**Search over biaxial strain in the (001) plane for a target minimum direct gap in InCuPCl (I2_12_12_1)**

Sought here is the biaxial strain in the (001) plane that gives InCuPCl (I2_12_12_1) a minimum direct gap of 0.473 eV within 0.006 eV. The values come from PBE+D3(BJ) in CP2K. Geometries come from an earlier relaxation with PBEsol. At settings other than -1, 0, +1 and +2 %, no runs can be done.

First run: 0 %, giving 0.393 eV.

One point cannot show which way raises the value, so a second run is made at +2 %: 0.477 eV. This falls within the tolerance, so the search for 0.473 eV ends with two runs.